A screen of crystals of the Cu3Au type for a given minimum optical phonon frequency

Here we have 14 crystals of the Cu3Au type. We want one whose minimum optical phonon frequency is 141.0 cm⁻¹, give or take 5.0 cm⁻¹. The runs use PBEsol in the unnamed plane-wave code, one candidate at a time.

We already have the mean nearest-neighbour distance for all candidates from earlier calculations. They are listed below.

| candidate | mean nearest-neighbour distance (Å) |
|---|---|
| ThSn3 | 3.314 |
| LaPd3 | 2.935 |
| TiZn3 | 2.726 |
| Cu3Pt | 2.593 |
| CrPt3 | 2.730 |
| NbPt3 | 2.794 |
| AgMo3 | 2.791 |
| NbCo3 | 2.537 |
| Ga3Rh | 2.745 |
| LuPd3 | 2.841 |
| FeCu3 | 2.531 |
| Fe3Pd | 2.595 |
| LiAg3 | 2.826 |
| MnBe3 | 2.279 |

Earlier results for crystals of the Cu3Au type show a pattern. Those with a larger mean nearest-neighbour distance mostly have a lower minimum optical phonon frequency. We use this to choose the next candidate. First we calculate LaPd3. Its minimum optical phonon frequency is 101.6 cm⁻¹. The result is too low. A crystal with a smaller mean nearest-neighbour distance should help. We choose LuPd3, at 2.841 Å, and get 116.9 cm⁻¹. A linear estimate through the two most recent results gives a mean nearest-neighbour distance of about 2.693 Å. Of the candidates still available, TiZn3 lies nearest at 2.726 Å, and its result is 145.4 cm⁻¹. This crystal meets the target of 141.0 cm⁻¹. The search ends after three runs.